Calculations with PBEsol in the unnamed plane-wave code are used to identify the biaxial strain in the (111) plane that brings the Drude plasma energy of W (bcc) to 7.75 eV, within 0.03 eV. The set of permitted settings comprises -2, -1, 0, +1 and +2 % and nothing beyond these.

An initial calculation at +2 % yields 7.57 eV. At the limit of the range the value obtained was lower than required. The search therefore moves inward to +1 %, for which the calculation gives 7.66 eV. A straight line fitted to the last two values meets the target at approximately 0.0 %. The run at 0 %, the setting closest to this estimate, returns 7.77 eV. The result is therefore close enough to the target of 7.75 eV, and the search ends after three runs.